# Finding the biaxial strain in the (001) plane that gives PdTe (rock salt) a chosen density

Using PBEsol in VASP 6.6.1, I searched for the biaxial strain in the (001) plane at which PdTe (rock salt) has a density of 9.176 g/cm³, with a tolerance of 0.010 g/cm³. Only a fixed set of settings was available for the calculations, namely 0, +0.5, +1 and +1.5 %, so the answer has to be one of these.

At +0.5 %, the first calculation gives 9.243 g/cm³.
It is known that stretching a crystal usually lowers its density. As the result up to this point was too high, this pointed towards +1 %, which gave 9.174 g/cm³.
This is within the tolerance, so the search ended here.